Finding the share of Si replaced by Sn that gives Si (diamond) a chosen density

We seek the share of Si replaced by Sn at which Si (diamond) has a density of 3.672 g/cm³, within 0.200 g/cm³. The calculations use SevenNet-0 in SevenNet. We can run the calculation at 0, 25, 50, 75 and 100 %, and at no other setting.

First run: at 75 %, the value is 5.027 g/cm³. The value is too high. With one run, the direction is unclear. We add a run at 100 %, with result 5.380 g/cm³.

The step made things worse. We go the other way, to 50 %. This gives 4.397 g/cm³. The last step went the right way but not far enough. So the next run is at 25 %, further on. It gives 3.621 g/cm³. The target of 3.672 g/cm³ is met within the tolerance. The search stops here.

The runs are summarized in the following table. They appear in the order in which they were carried out.

```
share replaced (%)  density (g/cm³)
75                            5.027
100                           5.380
50                            4.397
25                            3.621
```